### The strain along [110] under uniaxial stress needed for a given volume per atom of Sn (diamond)

To find the strain along [110] under uniaxial stress at which Sn (diamond) has a volume per atom of 34.64 Å³ within 0.03 Å³, runs at several settings are calculated with r2SCAN in GPAW. Calculations are available only at -3, -2, -1 and 0 %.

The first run, at 0 %, gives 35.17 Å³.

The value found up to this point is too high. Stretching a crystal usually gives it more volume, so the search moves to −2 %, where the result is 34.82 Å³.

A straight line through the last two runs reaches the target at about −3.0 %. The nearest available setting is −3 %, which gives 34.66 Å³.

That is close enough to the target of 34.64 Å³, and the search stops here.